Determination of the biaxial strain in the (0001) plane at which Al2Co2Cu (R-3m) attains a target volume per atom

Target: a volume per atom of 12.054 Å³ (tolerance 0.030 Å³) for Al2Co2Cu (R-3m), adjusted through the biaxial strain in the (0001) plane. Method: PET-OMat-S, UPET 0.3.1. Within this data set, the setting takes the values -3.6, -2.4, -1.2 and 0 % only.

A first run was made at 0 %. It gives 12.656 Å³. The result is too high. The side of the next step is fixed by the fact that stretching a crystal usually gives it more volume, and the run at -1.2 % gave 12.442 Å³. A linear estimate based on the last two runs gives about -3.4 %. Of the available settings, -3.6 % is closest. It yields 12.039 Å³. This meets the target within the tolerance, so the search terminates.